Choosing the share of Se replaced by Te at which Mo4Se3S5 (Pm) attains a required band gap

For Mo4Se3S5 (Pm), which share of Se replaced by Te gives a band gap of 0.633 eV, within 0.020 eV? We answer this with calculations in VASP, using PBE+D3(BJ). Only the settings 0, 33.3, 66.7 and 100 % are available for calculation.

The search starts at 66.7 %. The result there is 0.316 eV. That is too low, and one run does not show which way to go, so a second run is made at 33.3 %. It gives 0.464 eV. We are closer but not yet there. A run further on, at 0 %, yields 0.637 eV. That is close enough to the target to count, and the search ends here. To reach 0.633 eV exactly, interpolation between the runs suggests a setting of about 0.8 %.